## Candidates among crystals of four elements for a chosen formation energy

This entry records a search among 9 crystals of four elements for one with a formation energy of −2.897 eV/atom, within 0.100 eV/atom. Candidates are calculated one after another with SevenNet-l3i5, using SevenNet. Each candidate's volume per atom is already known from earlier work and is given in the table below.

```
candidate	structure	volume per atom (Å³)
GaInAg2O4	P2/c	13.947
LaYGa2O6	I-42m	11.697
ScGaSnO5	P2/m	12.936
Al3Ga2In2P7	I-4m2	22.371
Na2Ta2S5O	I4/mmm	20.561
Al6CoNiCu4	P2/m	13.291
Co2NiMoSi8	R3m	13.535
NiAgAuPd	Cm	15.670
ZrHf2SiO8	Amm2	11.204
```

For crystals of four elements, previous results suggest that the formation energy is mostly higher when the volume per atom is larger, and the candidates are chosen with this in mind. The first candidate is Al3Ga2In2P7, with a formation energy of −0.459 eV/atom. As the result is too high, the search moves to a smaller volume per atom, choosing GaInAg2O4 (13.947 Å³). This gives −1.131 eV/atom. The result exceeds the target, so a crystal with a smaller volume per atom is needed. LaYGa2O6, with 11.697 Å³, gives −2.626 eV/atom. A linear estimate from the last two results points to a volume per atom of roughly 11.289 Å³. The closest remaining candidate is ZrHf2SiO8, at 11.204 Å³, which gives −3.056 eV/atom. Search closed after four runs. On the evidence gathered, the wanted volume per atom should lie between 11.204 Å³ and 11.697 Å³. None of the candidates not yet calculated falls in that window. Of those calculated, ZrHf2SiO8 came nearest, at −3.056 eV/atom.